For Si7Ge3C4 (R3m), the pressure is sought at which a mean nearest-neighbour distance of 2.072 Å is obtained, with a tolerance of 0.002 Å. All runs were carried out with rev-vdW-DF2 in VASP. Runs are possible at 0, 1.5, 3 and 6 GPa only, and no other settings were considered.

The initial run is performed at 6 GPa and gives 2.045 Å.

Because pressure usually brings the atoms closer together, and the current value is too low, the search was moved to 1.5 GPa. There, 2.071 Å was obtained.

The target of 2.072 Å is met at 1.5 GPa, where 2.071 Å is obtained.